Required pressure for a given density of W2MoS6O3 (Cmmm)

The question is at which pressure the density of W2MoS6O3 (Cmmm) reaches 4.294 g/cm³, within 0.007 g/cm³. I answer it with PBE calculations in SIESTA. Only the following settings can be run: 0, 1, 2 and 3 GPa.

Starting point: 1 GPa, with a result of 4.247 g/cm³. Status: the value is too low. From physics, pressure raises the density. I therefore ran 2 GPa next, which returned 4.291 g/cm³. The result is within tolerance of the target, so no further runs are needed. Total: two runs.